For SiSn2Pb (R3m), which strain along [0001] under uniaxial stress gives a mean nearest-neighbour distance of 2.706 Å? Within 0.001 Å is close enough. Calculations with PBEsol in CP2K 2026.2 will tell. Calculations can be run at -2, -1, 0, +1 and +2 %, and at no other setting.

At 0 %, the starting point, the value is 2.712 Å.

The current value is too high. It is known that stretching a crystal usually moves its atoms apart. This points towards −2 %, which gives 2.701 Å.

A straight line through the last two runs reaches the target at about −1.1 %. The nearest setting available is −1 %. It gives 2.707 Å.

That lies within the tolerance. The search is complete after three runs.